## Search over share of N replaced by C for a target lattice parameter a in ZrHfN2 (P-6m2)

This search looks for the share of N replaced by C at which ZrHfN2 (P-6m2) has a lattice parameter a of 3.164 Å, within 0.001 Å. Each run uses r2SCAN in the unnamed plane-wave code. Runs are available only at 0, 5.56, 12.5 and 25 %.

The first run, at 5.56 %, gives 3.169 Å. This is above the target. A second run at 25 % is needed to see the trend. It gives 3.188 Å. A straight line through the last two results meets the target near 0.4 %. The run at 0 % gives 3.164 Å. No further runs are needed. The tolerance is met.